Among 11 crystals that contain indium, a crystal with a volume per atom of 11.355 Å³ (tolerance 0.800 Å³) is sought. Candidates are calculated one after the other with PBEsol using CP2K.

For each candidate, the mean atomic mass is available in advance, as shown below.

```json
[
  {"candidate": "In4Sb2AsP", "structure": "Pm", "mean atomic mass (u)": 101},
  {"candidate": "NbInO4", "structure": "Pban", "mean atomic mass (u)": 45},
  {"candidate": "GaInN2", "structure": "R-3m", "mean atomic mass (u)": 53},
  {"candidate": "BaIn2AgIr", "structure": "I4mm", "mean atomic mass (u)": 133},
  {"candidate": "Li2InSbSe4", "structure": "I-4m2", "mean atomic mass (u)": 71},
  {"candidate": "In2Pb", "structure": "antifluorite", "mean atomic mass (u)": 146},
  {"candidate": "LiIn", "structure": "Fd-3m", "mean atomic mass (u)": 61},
  {"candidate": "In3Cu", "structure": "P6_3/mmc", "mean atomic mass (u)": 102},
  {"candidate": "In6Sb2As2PN", "structure": "Cm", "mean atomic mass (u)": 94},
  {"candidate": "LaInGe", "structure": "P-6m2", "mean atomic mass (u)": 109},
  {"candidate": "In3Ir", "structure": "P4_2/mnm", "mean atomic mass (u)": 134}
]
```

Earlier results for crystals that contain indium show that a higher mean atomic mass mostly goes with a larger volume per atom. This is used to guide the choice of candidates. The search is begun with In4Sb2AsP, for which 31.219 Å³ is obtained. Since the result is too high, a lower mean atomic mass is required. The candidate NbInO4 (45 u) gives 11.520 Å³. This is the crystal that was sought, and the search ends after two runs.